The task is to find the strain along [001] under uniaxial stress at which HfCoNiSi2 (I-4m2) has a volume per atom of 13.51 Å³, to within 0.01 Å³, using calculations with MACE-MPA-0 in MACE 0.3.16. Only -3, -1.5, 0, +1.5 and +3 % are available as settings for the runs, and any answer must be chosen from among them.

At 0 %, where we start, the calculation gives 13.56 Å³.
Our current result is too high, and we know that stretching a crystal usually gives it more volume. This tells us which side of the range to search, and the next run, with -1.5 %, gives 13.51 Å³.
Since the value now falls within the tolerance, no further runs are needed, and the search finishes after two runs.